At which share of Al replaced by Ga does the density of MgAl2O4 (spinel) come to 4.069 g/cm³, within 0.080 g/cm³? We settle this by calculations with r2SCAN in VASP. Calculations are available only at the following settings: 0, 25, 50, 75 and 100 %.

We begin at 100 % and obtain 5.195 g/cm³. Starting at the limit of the range, the first run gave too high a value. The remaining settings all lie on one side of it. Of these, 75 % comes next. Its run gives 4.821 g/cm³. A linear estimate from the last two points puts the target near 25 %, so we run at 25 %, the closest setting, and obtain 4.017 g/cm³. With that, the target is met within the tolerance, and the search ends.